## Finding the biaxial strain in its plane at which BN (single layer) reaches a target mean nearest-neighbour distance

Target: a mean nearest-neighbour distance of 1.452 Å ± 0.002 Å for BN (single layer). Runs with Tersoff in LAMMPS 22 Jul 2025 vary the biaxial strain in its plane until the target is met. Runs are possible only at 0, +0.75, +1.5 and +3 %.

A run at 0 % opens the search with 1.442 Å.

The value so far is too low. Since stretching a crystal usually moves its atoms apart, the next run uses +0.75 %. It gives 1.453 Å.

With this result inside the tolerance, the search ends. It takes two runs in all.